The share of Se replaced by Te at which the density of ZnCdSe2 (R3m) comes to 5.69 g/cm³, within 0.01 g/cm³, is sought. Calculations were performed with PET-OMAD-S in UPET 0.3.1. No settings other than 0, 25, 50, 75 and 100 % were considered in the calculations.

The value obtained in the first run, at 75 %, is 5.75 g/cm³. The value is too high. Since one run does not show which way to go, a second run is made at 100 %. It gives 5.78 g/cm³. A straight line through the last two runs reaches the target at about 25 %. The nearest available setting is 25 %, which gives 5.62 g/cm³. The last two runs, joined by a straight line, place the target at about 58 %. At 50 %, the nearest setting available, 5.69 g/cm³ is obtained. The target 5.69 g/cm³ is thereby reached within the tolerance, and no further runs were made.